### Finding a target minimum direct gap among crystals of two elements

This search goes through 9 crystals of two elements until one reaches a minimum direct gap of 5.3 eV within 0.1 eV. Calculations use HSE06 in Quantum ESPRESSO, one candidate at a time. Structures come from an earlier relaxation with PBE. The table below lists the known mean atomic mass for every candidate.

```
candidate            mean atomic mass (u)
K2S (antifluorite)                  36.75
Rb2S3 (Cmc2_1)                      53.42
Li2S (antifluorite)                 15.31
SiC (zinc blende)                   20.05
YCl3 (ReO3 type)                    48.81
Rb2S (antifluorite)                 67.67
Cs2S (antifluorite)                 99.29
Na2S (antifluorite)                 26.01
NaF (rock salt)                     20.99
```

The choice of candidate follows a trend seen in earlier results for crystals of two elements: a higher mean atomic mass mostly comes with a smaller minimum direct gap. Starting with Rb2S, we obtain a minimum direct gap of 3.2 eV. The value falls short. K2S, with a lower mean atomic mass of 36.75 u, is tried next and gives 3.4 eV. Since the value is too low, we choose Li2S, whose mean atomic mass is lower at 15.31 u. The result is 5.3 eV. This crystal meets the target of 5.3 eV within tolerance, so the search stops.